GaAlN2 (P3m1): the biaxial strain in the (0001) plane required for a prescribed density

We sought the biaxial strain in the (0001) plane at which the density of GaAlN2 (P3m1) reaches 4.650 g/cm³, within 0.020 g/cm³, using PBEsol calculations in VASP. Runs can be carried out only at -2.4, -1.2, 0, +1.2 and +2.4 %, with no intermediate settings.

A first calculation at 0 % gives a value of 4.741 g/cm³. With the current value too high, the choice of the next setting follows from the fact that stretching a crystal usually lowers its density. Accordingly, +1.2 % is calculated next and yields 4.658 g/cm³. This value is within the tolerance, so the search ends after two runs.